## Searching among crystals that contain ruthenium for a chosen formation energy

Among 14 crystals that contain ruthenium, is there one whose formation energy comes to -0.21 eV/atom, within 0.03 eV/atom? The formation energy of each candidate is worked out in turn, using HSE06 in the unnamed plane-wave code. Here are the candidates alongside their volume per atom, as found in earlier calculations.

```
candidate  structure  volume per atom (Å³)
InRuPb          Imma                 22.23
Ru3WO8          Immm                 10.63
Ta2RuW       Heusler                 16.16
RuSe2         rutile                 19.83
IrRuO4          Cmmm                 10.32
Al4RuOs       Pmc2_1                 13.81
CoRu5Sn6        C2/m                 19.30
Al3Ru2         P-3m1                 15.13
Ta2Ru         I4/mmm                 16.40
Al2Ru           Fddd                 13.63
Ta3Ru           Cmcm                 16.65
Al3Cu2Ru      P4/mmm                 13.25
Ti5Ru3        P4/mmm                 14.80
VRuGe          P-6m2                 13.72
```

Looking at earlier results for crystals that contain ruthenium, a larger volume per atom generally comes with a higher formation energy. This trend, limited to crystals that contain ruthenium, shapes the search.

We start with Ta2Ru, which gives -0.44 eV/atom.

The last result is too low. Going to a larger volume per atom means RuSe2, with 19.83 Å³, and its result is -0.22 eV/atom.

That settles it: this is the crystal that meets the target of -0.21 eV/atom.